## Finding the share of La replaced by Y that gives LaSe (rock salt) a set density

The question is which share of La replaced by Y brings the density of LaSe (rock salt) to 6.034 g/cm³, within 0.030 g/cm³. Each run uses PET-OMAD-S in UPET. Runs can be made at 0, 25, 50, 75 and 100 % and at no other settings.

The first run, at 25 %, gives 6.492 g/cm³. Too high so far. With a single run the direction is unknown, so 75 % is tried next: 6.216 g/cm³.

Right direction, too short a step. The next run, at 100 %, gives 6.054 g/cm³. This is within tolerance of the target, 6.034 g/cm³, and the search ends after three runs.

Table of runs, in order of execution:

| share replaced (%) | density (g/cm³) |
|---|---|
| 25 | 6.492 |
| 75 | 6.216 |
| 100 | 6.054 |